The task is to find the pressure at which the minimum direct gap of TaGaAs2Br2 (Pm) reaches 0.672 eV, within 0.006 eV. This is answered by calculations with PBE+D3(BJ) in VASP 6.6.1. A run may be performed at each of the settings 0, 0.5, 1 and 1.5 GPa, but at no other setting.

The search begins at 0 GPa, where the result is 0.759 eV. The first run, at the extreme setting, gave a value that was too high, which leaves only one direction open. The run at 0.5 GPa comes next and yields 0.724 eV. The result moved toward the target without reaching it, so 1 GPa, further on, is tried next. The result is 0.690 eV. Since the last step went the right way but fell short, the next run is at 1.5 GPa. It yields 0.660 eV. The search ends without a setting that reaches 0.672 eV within the tolerance. Between the neighbouring settings 1 GPa and 1.5 GPa the target is crossed, but neither result is close enough. Of the two, 1.5 GPa comes closest with 0.660 eV. Interpolating linearly gives about 1.30 GPa.